The ionisation energy of films with (10-10) faces that contain nitrogen: a targeted search

Aim of this experiment: find, among 11 films with (10-10) faces that contain nitrogen, one with an ionisation energy of 5.659 eV (tolerance 0.080 eV). Method: PBE in Quantum ESPRESSO 7.5, one candidate after the other.

The table below lists the mean nearest-neighbour distance of each candidate, known from earlier calculations.

```
candidate          crystal structure    film  mean nearest-neighbour distance (Å)
Sc2InN3(10-10)                 P-3m1   8.4 Å                                 2.09
InN(10-10)                  wurtzite   9.3 Å                                 2.11
GaN(10-10)                  wurtzite   5.6 Å                                 1.86
Sc2GaN3(10-10)                 P-3m1   8.2 Å                                 2.03
Al3GaIn2N6(10-10)               P31m   4.9 Å                                 1.90
AlN(10-10)                  wurtzite  13.6 Å                                 1.86
ScAl2N3(10-10)                 P-3m1   9.1 Å                                 1.97
Sc2AlN3(10-10)                 P-3m1   5.4 Å                                 1.94
ScInN2(10-10)                   R-3m   3.8 Å                                 2.13
BN(10-10)                   wurtzite   6.6 Å                                 1.42
YAl2N3(10-10)                  P-3m1  13.4 Å                                 1.95
```

To guide the choice, we rely on a trend seen in earlier results for films with (10-10) faces that contain nitrogen: where the mean nearest-neighbour distance is larger, the ionisation energy is mostly lower.

For Al3GaIn2N6(10-10), the first candidate, the ionisation energy is 4.950 eV. Too low. The next candidate should have a smaller mean nearest-neighbour distance, so we take GaN(10-10), whose mean nearest-neighbour distance is 1.86 Å. Result: 5.713 eV. This crystal is therefore the one we were looking for, and the search ends after two runs.